Among 13 crystals that contain barium, one with a band gap of 2.70 eV within 0.10 eV is sought. Each candidate is calculated separately using PBE in VASP.

From earlier calculations, the formation energy of each candidate is known. The values are given in the following table.

```
candidate      structure  formation energy (eV/atom)
BaSrHf2O6           Cmcm                      −3.397
Ba4SnPbO8           P2/m                      −2.112
Ba4ZrHf2PbO12     I4/mmm                      −2.934
Ba4MgZr5O15         Cmmm                      −3.138
Ba2ZnMoO6          Fm-3m                      −2.337
Ba2NbAlO6          Fm-3m                      −2.931
BaSrMnCoO5          Pmmm                      −2.004
BaSn2PbO6           Pmm2                      −1.769
Ba2CuI2Cl4        I4/mmm                      −1.626
BaSrZr2Se6         P-6m2                      −1.540
BaAl9Fe2          P6/mmm                      −0.324
Ba4SnPbO8           Cmmm                      −2.189
BaPbBiSbS6            Cm                      −0.565
```

Among crystals that contain barium, a higher formation energy has mostly gone together with a smaller band gap in earlier results, and the choice was made accordingly.

For the first candidate, BaSn2PbO6, the result is 0.61 eV.

Too low a value calls for a lower formation energy. The next candidate, Ba4MgZr5O15 with −3.138 eV/atom, gives 2.75 eV.

This crystal is therefore the one that was looked for.